To find which of 15 crystals that contain boron reaches a maximum zone-centre phonon frequency without LO shift of 655.0 cm⁻¹ within 30.0 cm⁻¹, the maximum zone-centre phonon frequency without LO shift is calculated for one candidate after another with PET-MAD-S 1.6 in UPET.

Earlier calculations give the mean nearest-neighbour distance of each candidate:

<table>
<tr><th>candidate</th><th>structure</th><th>mean nearest-neighbour distance (Å)</th></tr>
<tr><td>B5SbP4</td><td>Imm2</td><td>1.98</td></tr>
<tr><td>WMoB4</td><td>R3m</td><td>1.94</td></tr>
<tr><td>BSi2As</td><td>I-42d</td><td>2.12</td></tr>
<tr><td>Al2BSbP2</td><td>P3m1</td><td>2.22</td></tr>
<tr><td>LiBC5</td><td>Amm2</td><td>1.57</td></tr>
<tr><td>AlGaB2N4</td><td>P3m1</td><td>1.65</td></tr>
<tr><td>Sc3InB2N6</td><td>C2</td><td>1.74</td></tr>
<tr><td>AlAuRu3B7</td><td>Pm</td><td>1.97</td></tr>
<tr><td>In3BN4</td><td>Cm</td><td>1.85</td></tr>
<tr><td>Mg2B</td><td>rutile</td><td>2.35</td></tr>
<tr><td>B4Sb2AsP</td><td>P3m1</td><td>2.10</td></tr>
<tr><td>B3As2P</td><td>Imm2</td><td>2.00</td></tr>
<tr><td>Ga4B2Sb3N3</td><td>Cm</td><td>2.00</td></tr>
<tr><td>GaCu2BS4</td><td>I-4</td><td>2.08</td></tr>
<tr><td>LiBC</td><td>P6_3/mmc</td><td>1.84</td></tr>
</table>

Trend from earlier results, limited to crystals that contain boron: larger mean nearest-neighbour distance, mostly lower maximum zone-centre phonon frequency without LO shift. Candidates are picked accordingly.

The first candidate is LiBC, with a calculated maximum zone-centre phonon frequency without LO shift of 1059.9 cm⁻¹.

To bring the value down, BSi2As is taken next, with a larger mean nearest-neighbour distance of 2.12 Å. It gives 733.2 cm⁻¹.

A linear estimate from the last two results gives a mean nearest-neighbour distance of about 2.19 Å. The closest remaining candidate is Al2BSbP2 (2.22 Å), which yields 662.3 cm⁻¹.

It matches the target of 655.0 cm⁻¹. Search complete after three runs.